Searching crystals that contain potassium for a wanted band gap

Which of 10 crystals that contain potassium has a band gap of 1.59 eV, within 0.10 eV? We calculate the band gap with WC in FLEUR MaX-R8.1, one candidate at a time. Before these calculations, all structures were relaxed with PBE. The table below lists the mean atomic mass of each candidate, which is already known.

```
candidate,structure,mean atomic mass (u)
K2CuSb,Cmcm,66
KNaTaNbO6,Pmmm,43
KNaNbSbO6,F-43m,37
KAg3O2,P-3m1,66
K6CdCl8,Fm-3m,42
K4Pb2P2BrCl,Immm,75
Rb2KGaF6,Fm-3m,39
KCdCl3,cubic perovskite,52
CsKICl,R3m,84
K2NaCl3,I4/mmm,35
```

For crystals that contain potassium, earlier results point to an opposite trend: a higher mean atomic mass mostly means a smaller band gap. That trend guides our choice.

Starting with KAg3O2, we find a band gap of 1.24 eV. Too low. The next candidate should have a lower mean atomic mass, so we pick KCdCl3, with 52 u, and get 1.62 eV. This is the crystal that meets the target, found after two runs.